## Search over pressure for a specified change in volume per atom of W4Te3S5 (Pm)

This memo sets out a search for the pressure giving W4Te3S5 (Pm) a change in volume per atom of −4.880 % within 0.200 %, using PBE+D3(BJ) calculations in VASP 6.6.1. Calculations can only be run at the following settings: 1, 2, 3 and 4 GPa.

A first calculation at 1 GPa yields −1.866 %.

Because the first setting was at the edge of the range and its value was too high, the remaining settings all lie in one direction. 3 GPa follows and returns −4.766 %. That is close enough to the target, and the search stops at this point.